## Zn2CdTe2Se (Cm): the strain normal to the plane as a function of the biaxial strain in the (010) plane

At which biaxial strain in the (010) plane does the strain normal to the plane of Zn2CdTe2Se (Cm) reach -0.887 %, within 0.200 %? Calculations with PET-OMat-S in UPET 0.3.1 are used to find out. Calculations are available only at -2.4, -1.2, +1.2 and +2.4 %.

The first run, at -1.2 %, gives 0.909 %.

So far the result is too high. It is known that a crystal that is stretched in a plane usually gets thinner across it. The search therefore moves to +1.2 %, which gives -0.850 %.

With the target at -0.887 %, the result falls within the tolerance. The search therefore stops.